This section reports on a search for the number of layers at which GaInSe2 (Cm) attains a minimum direct gap of 1.436 eV, with a tolerance of 0.030 eV. All runs use LDA in the unnamed code. The structures used here were relaxed beforehand with r2SCAN+D3(BJ). The runs are restricted to 1, 2, 3 and 4 layers, and no other settings are available.

The initial run was made at 4 layers and produced 1.348 eV.

The starting setting was the most extreme one available. Its value fell short of the target. Settings on the far side do not exist, so the search moved the other way. With 2 layers, the value is 1.546 eV.

Since the target falls between the values obtained at 2 layers and 4 layers, an intermediate setting, 3 layers, was chosen next. The result was 1.430 eV.

This value agrees with the target of 1.436 eV within the tolerance, and the search ends here.